The aim was to find which of 14 films that contain cadmium had an ionisation energy of 6.424 eV, within 0.050 eV. The ionisation energy was calculated for one candidate at a time with PBEsol in VASP.

The table below lists the mean nearest-neighbour distance of each candidate, taken from earlier calculations.

| candidate | crystal structure | film | mean nearest-neighbour distance (Å) |
|---|---|---|---|
| MgCdTe2(110) | I-42d | 11.4 Å | 2.7603 |
| CdSnP2(11-20) | R3m | 4.2 Å | 2.4511 |
| BaCdAsF(100) | P4/nmm | 4.4 Å | 2.5681 |
| Be4CdSe2S3(11-20) | R3m | 7.2 Å | 2.1128 |
| ZnCd4Te4Se(11-20) | R3m | 4.5 Å | 2.6408 |
| Cd4TeSeS2(010) | Cm | 10.7 Å | 2.5467 |
| MgCdSe2(110) | Pmn2_1 | 7.6 Å | 2.4788 |
| CdSnO3(0001) | R-3 | 15.0 Å | 2.0899 |
| Mg2ZnCdO4(110) | P4mm | 4.4 Å | 2.0983 |
| CdBiS2Cl(001) | Pnma | 12.5 Å | 2.5591 |
| ZnCdSeS(010) | Pmc2_1 | 21.1 Å | 2.4084 |
| Cd3Hg3TeSe2S3(10-10) | P31m | 12.8 Å | 2.5429 |
| MgCdS2(110) | P4/mmm | 10.6 Å | 2.5950 |
| ZnCdSe2(11-20) | R3m | 6.2 Å | 2.4526 |

Earlier results for films that contain cadmium showed that those with a larger mean nearest-neighbour distance mostly had a lower ionisation energy. This guided the choice of candidates.

1. The calculation for ZnCd4Te4Se(11-20), taken first, gave 5.454 eV.
2. Too low, so the search moved to a smaller mean nearest-neighbour distance, choosing ZnCdSeS(010) at 2.4084 Å. It gave 5.631 eV.
3. This was too low, so a crystal with a smaller mean nearest-neighbour distance came next: Be4CdSe2S3(11-20), whose mean nearest-neighbour distance was 2.1128 Å. It gave 6.059 eV.
4. The value was below the target. A smaller mean nearest-neighbour distance was needed, and CdSnO3(0001), at 2.0899 Å, gave 6.418 eV.

This one fell within the tolerance and was taken as the result of the search for 6.424 eV.